Which biaxial strain in the (010) plane gives LuScSi2O7 (C2) an in-plane stress of -2.05 GPa, to within 0.40 GPa? PBE runs in CP2K settle this. The accessible settings are limited to -1.6, -0.8, +0.8 and +1.6 %.

Starting at -1.6 %, the result is -4.22 GPa. So far the value is too low, and more stretching needs more tensile stress. Hence the next run uses -0.8 %. Result: -2.11 GPa. The target -2.05 GPa is met within the tolerance, and the search ends.